Selecting a crystal from crystals that contain lead by its band gap

This part of the report searches 12 crystals that contain lead for one with a band gap of 1.330 eV, within 0.100 eV, and the band gap of each candidate is calculated in turn with GLLB-SC in GPAW. The crystal structures used here had already been relaxed with r2SCAN before these calculations were carried out. The following table gives the mean atomic mass of each candidate, which was known before the search.

| candidate | structure | mean atomic mass (u) |
|---|---|---|
| Mg5PbTe2Se4 | Cm | 75 |
| Ca3PbF8 | Pm-3m | 40 |
| MgWPb2O6 | Fm-3m | 72 |
| RbPbBr3 | cubic perovskite | 106 |
| SnPbI2F2 | P4mm | 103 |
| Ga2PbTe4 | Cccm | 122 |
| Pb2SeS | P4/nmm | 131 |
| PbTiO3 | cubic perovskite | 61 |
| PbS | rock salt | 120 |
| CdPbTe2 | P3m1 | 144 |
| CdPb3Te2Se2 | R-3m | 143 |
| Pb2SeS | R-3m | 131 |

Previous results for crystals that contain lead reveal a tendency for a higher mean atomic mass to accompany a smaller band gap, and the candidates were chosen with this in mind.

Starting with SnPbI2F2, the band gap comes out as 3.179 eV.

Because the last result is too high, Pb2SeS (P4/nmm) was taken next, as its mean atomic mass of 131 u is higher, and the calculation gives 1.018 eV.

As this is too low, a crystal with a lower mean atomic mass was needed, so Ga2PbTe4 (mean atomic mass of 122 u) came next and gave 1.385 eV.

This is close enough to the target of 1.330 eV, so this crystal is the one that was sought, found after three runs.